This search asks which strain along [001] under uniaxial stress gives HfWO5 (C2/m) a minimum direct gap of 3.968 eV, with a tolerance of 0.004 eV. The answer comes from a series of calculations with HSE06@PBE in GPAW. It is important to know that the atomic positions and cell shapes came from an earlier relaxation with r2SCAN. Only -0.5, 0, +0.5 and +1 % are available as settings for the runs, and any answer must be chosen from among them.

Our first calculation, at 0 %, yields 3.994 eV. That lies above the target, and one run alone cannot tell us the direction. A second run at -0.5 % gives 3.966 eV. That result is close enough to the target, 3.968 eV, and the search ends after two runs.